# La (P6_3/mmc): finding the pressure that gives the wanted mean nearest-neighbour distance

At what pressure does the mean nearest-neighbour distance of La (P6_3/mmc) reach 3.701 Å, within 0.003 Å? We answer this with PBE calculations in VASP 6.6.1. The calculations can be done at 0, 0.5, 1 and 1.5 GPa. No other settings are available.

At 0 GPa, the first run gives 3.726 Å. With the value too high, we look to what we know: pressure usually brings the atoms closer together. This points to 1 GPa, which gives 3.678 Å. The linear estimate from the last two runs is about 0.52 GPa. The nearest setting is 0.5 GPa. There we get 3.701 Å. That falls within the tolerance. We are done after three runs.

Below is a list of every run just described, kept in the order they were carried out.

```
pressure (GPa)  mean nearest-neighbour distance (Å)
0                                             3.726
1                                             3.678
0.5                                           3.701
```